Among 10 single layers, one is sought whose ionisation energy equals 6.1 eV, to within 0.1 eV. Candidates are calculated one after another with r2SCAN, using VASP. For each candidate the band gap is known from prior calculations, as set out below.

| candidate | band gap (eV) |
|---|---|
| InCl3 | 4.6 |
| Pb3Bi5SbTe12 | 1.3 |
| BiBr3 | 3.4 |
| PbClF | 4.0 |
| BiCl3 | 3.8 |
| GeAs | 1.8 |
| W2Te3S | 1.2 |
| Ga2InSe2S | 2.3 |
| MnF2 | 3.1 |
| BiI3 | 2.9 |

For single layers, the band gap and the ionisation energy have been found to rise together in most cases, which informs the selection of the next candidate.

The first calculation concerns BiI3 and yields an ionisation energy of 6.8 eV.

Because this value is above the target, the next calculation concerns Ga2InSe2S, whose band gap is smaller, at 2.3 eV. It returns 6.1 eV.

This crystal is therefore the one sought, and the search concludes.